This section looks at the mean nearest-neighbour distance of AlAg (R-3m). We look for the strain along [0001] under uniaxial stress where it equals 2.7752 Å, within 0.0020 Å. All runs use SevenNet-0 in SevenNet. The runs are limited to 0, +0.8, +1.6 and +2.4 %.

At 0 %, the first run gives 2.7702 Å. It is known that stretching a crystal usually moves its atoms apart. The current value is too low, so the next setting was +1.6 %. This run gave 2.7893 Å. The target falls between the runs at 0 % and +1.6 %. The next run is at +0.8 %, in between. It gives 2.7797 Å. The search ends without a match. The target is 2.7752 Å. The results for 0 % and +0.8 % lie on either side of it, but neither is close enough. The best is +0.8 %, which gave 2.7797 Å. Linear interpolation puts the target at about +0.42 %.

Here are all the runs, from first to last.

| strain (%) | mean nearest-neighbour distance (Å) |
|---|---|
| 0 | 2.7702 |
| 1.6 | 2.7893 |
| 0.8 | 2.7797 |